This search determines the biaxial strain in the (0001) plane that brings the mean nearest-neighbour distance of SrCeO3 (P3m1) to 2.301 Å (tolerance 0.001 Å). Each run is a PBE+U calculation in the unnamed code. Runs are available only at -4.5, -3, -1.5 and 0 %.

Run 1 at 0 %: 2.308 Å.

The result so far is too high. Since stretching a crystal usually moves its atoms apart, the next run uses −1.5 %, which gives 2.301 Å. This meets the target of 2.301 Å within the allowed deviation. No further runs are needed.